## On the dependence of the mean nearest-neighbour distance of Al5Ga3Sb8 (Cm) on share of Sb replaced by As

At which share of Sb replaced by As does the mean nearest-neighbour distance of Al5Ga3Sb8 (Cm) reach 2.48 Å, within 0.01 Å? Calculations with PBE in VASP are used to answer this. Calculations are available at 0, 12.5, 62.5, 75 and 100 % and at no other settings.

Starting at 0 % gives a value of 2.69 Å.

The first run was placed at one end of the range of settings, and its result came out too high. Only settings on one side are left to try, so the search moves to 62.5 %, which gives 2.53 Å.

A straight line through the last two runs reaches the target at about 82 %. The nearest available setting is 75 %, which gives 2.51 Å.

A linear estimate from the last two results puts the target near 94 %. The closest setting that can be used is 100 %, where the result is 2.48 Å.

Since this falls within the tolerance, the search is complete.

Each of the runs discussed so far appears in the table that follows, arranged in order of execution.

| share replaced (%) | mean nearest-neighbour distance (Å) |
|---|---|
| 0 | 2.69 |
| 62.5 | 2.53 |
| 75 | 2.51 |
| 100 | 2.48 |